**Finding the biaxial strain in the (001) plane that gives WSi2 (I4/mmm) a set electron mean free path at 300 K**

The task was to find the biaxial strain in the (001) plane that brought the electron mean free path at 300 K of WSi2 (I4/mmm) to 52.0 nm, within 0.1 nm. Calculations were done with r2SCAN in the unnamed code. Runs were possible only at -2.25, -1.5, -0.75 and 0 %.

The first run, at 0 %, gave 52.7 nm.

With the first run at one end of the range and its value too high, the remaining settings all lay on one side. We ran -1.5 % next and obtained 52.0 nm.

That result lay close enough to the target of 52.0 nm, so no further runs were made.